For Al5Cu3Pt2 (P4/mmm), we searched for the biaxial strain in the (001) plane yielding a mean nearest-neighbour distance of 2.6101 Å within 0.0010 Å, with each run calculated at the PBE level in the unnamed code. Runs can be carried out only at -1.5, -0.75, 0, +0.75 and +1.5 %, with no intermediate settings.

A first calculation at 0 % gives a value of 2.6221 Å. So far the value is too high. It is known that stretching a crystal usually moves its atoms apart, and the search therefore continues with −1.5 %, for which we obtain 2.6101 Å. With this result inside the tolerance, the search stops, having taken two runs in total.